Target: a density of 8.380 g/cm³ ± 0.050 g/cm³ for FeAs (Pnma). Runs with PBE in VASP vary the pressure until the target is met. Runs are possible only at 0, 5, 10 and 20 GPa.

The first try uses 0 GPa and yields 8.024 g/cm³. The current result is too low. It is known that pressure raises the density. This points to 10 GPa, which gives 8.523 g/cm³. The linear estimate from the last two runs is about 7.1 GPa. We run at 5 GPa, the closest available setting, and get 8.292 g/cm³. 5 GPa and 10 GPa sit next to each other in the list of settings. Their results enclose 8.380 g/cm³, but each misses it by more than the tolerance. The search stops here with 5 GPa as the closest, at 8.292 g/cm³. A straight line between the two points crosses the target near 6.9 GPa.